This section searches for the pressure that brings the volume per atom of Ga3B3AsN5 (P3m1) to 10.10 Å³, within 0.01 Å³. All runs use rev-vdW-DF2 in VASP. For this question, the available settings are 0, 0.5, 1 and 2 GPa, and we cannot compute any values in between.

At 1 GPa, our first run yields 10.05 Å³. So far the result is too low. We know that pressure lowers the volume per atom. This points to 0 GPa, which yields 10.15 Å³.

We fit a straight line to the last two runs and find the target at roughly 0.50 GPa. Running at 0.5 GPa, the nearest available setting, gives 10.10 Å³. This lies within the tolerance of the target, so the search ends after three runs.